### Sr2TiSnO6 (P4/mmm): the pressure required for a given lattice parameter c

The question was at which pressure the lattice parameter c of Sr2TiSnO6 (P4/mmm) reaches 3.924 Å, within 0.003 Å. It was answered by calculations with PET-OMAD-S in UPET 0.3.1. Only 0, 3, 6 and 9 GPa are available as settings for these runs.

The first run, at 0 GPa, gave 3.990 Å. The run so far gave a value that is too high, and pressure usually shortens the lattice parameters. This points towards 6 GPa, which was run next and gave 3.944 Å.

By a linear estimate through the last two runs, about 8.6 GPa would be needed. At 9 GPa, the nearest setting available, 3.924 Å was obtained. The tolerance is met by this value, so the search was concluded.